For Al2GaInN4 (I-42m), which shear strain between [100] and [001] gives a minimum direct gap of 1.809 eV? Within 0.006 eV is close enough. Calculations with PBE+D3(BJ) in CP2K will tell. Bear in mind that the runs are limited to 0, +2.25, +4.5 and +6.75 %.

To begin, we take 0 %. This yields 1.865 eV. Starting at an extreme setting gave a value that was too high. Only one direction is now open. The next run uses +2.25 % and returns 1.851 eV. Closer, but not there yet. Going further, to +6.75 %, gives 1.745 eV. A linear estimate from the last two points puts the target near +4.0 %. We run at +4.5 %, the closest setting on offer, and get 1.810 eV. The target is met, so the search finishes.